Selecting among crystals of space group Cmmm a crystal with a prescribed formation energy

Using PBE in CP2K, the formation energy is calculated for one candidate after another, in order to find which of 15 crystals of space group Cmmm reaches −1.5482 eV/atom within 0.0800 eV/atom. The values of volume per atom from earlier calculations are collected in the following table.

| candidate | volume per atom (Å³) |
|---|---|
| Nb2Se5 | 30.1 |
| RuWO4 | 11.1 |
| W2MoSe9 | 32.8 |
| TiGe2SnO8 | 10.9 |
| NbW5 | 16.3 |
| Ti2Ta2CN | 13.3 |
| TiTaSi2 | 15.3 |
| NbW2MoO8 | 11.5 |
| SiGe2SnO8 | 10.1 |
| FeCo | 11.5 |
| Nb3O8 | 12.5 |
| Nb2S5 | 24.8 |
| TaMo3 | 16.3 |
| VSi | 13.0 |
| NbAsSe4 | 25.5 |

Among crystals of space group Cmmm, a larger volume per atom has in earlier results mostly gone with a higher formation energy, and the search is guided accordingly.

1. The first crystal calculated is NbAsSe4, with a result of −0.2407 eV/atom.
2. To lower the result, the search moves to a smaller volume per atom: Ti2Ta2CN, with 13.3 Å³, gives −0.8800 eV/atom.
3. Since the value is too high, a candidate with a smaller volume per atom is chosen, namely SiGe2SnO8 (10.1 Å³). The calculation gives −1.6808 eV/atom.
4. A straight line through the last two results puts the target at a volume per atom of about 10.6 Å³. Of the crystals left, TiGe2SnO8 comes nearest, with 10.9 Å³. It gives −1.8177 eV/atom.
5. The value for TiGe2SnO8 departs from the target, contrary to expectation from the volume per atom. Other factors evidently play a part. The search proceeds. As the value falls short of the target, the next candidate should have a larger volume per atom. This is VSi, at 13.0 Å³, which gives −0.2998 eV/atom.
6. The value is too high. Taking RuWO4 next, whose volume per atom is 11.1 Å³ and thus smaller, gives −1.5419 eV/atom.

This lies within the tolerance, and the crystal is accordingly the one sought.